The task: find the share of V replaced by W at which V (bcc) has a volume per atom of 13.82 Å³, to within 0.10 Å³. Each run is a PW91 calculation in SIESTA. Keep in mind that runs can be done at 0, 25, 50, 75 and 100 % and nowhere in between.

Start with 50 %: the result is 14.73 Å³.

This is above the target, but one point does not give a direction. A second run at 25 % gives 14.20 Å³.

A straight line through the last two runs reaches the target at about 7 %. The nearest available setting is 0 %, which gives 13.56 Å³.

The target of 13.82 Å³ lies between the results for 0 % and 25 %, yet both miss the tolerance. We therefore report 0 %, the closer one, with 13.56 Å³. Drawing a line between the two results, we would reach the target near 10 %.

The table below lists all runs described above, in the order in which they were made.

| share replaced (%) | volume per atom (Å³) |
|---|---|
| 50 | 14.73 |
| 25 | 14.20 |
| 0 | 13.56 |